For Hf (hcp), we search for the pressure at which the volume per atom equals 21.259 Å³ within 0.040 Å³. All runs use PBEsol in VASP. The set of possible settings consists of 0, 1.5, 3 and 4.5 GPa and nothing in between.

The first run, at 4.5 GPa, gives 20.760 Å³. We know that pressure lowers the volume per atom. With the current value too low, this points to 1.5 GPa, which yields 21.266 Å³.

We accept this result, since it falls within the tolerance around the target 21.259 Å³. The search ends after two runs. Interpolation between the runs puts exactly 21.259 Å³ at about 1.54 GPa.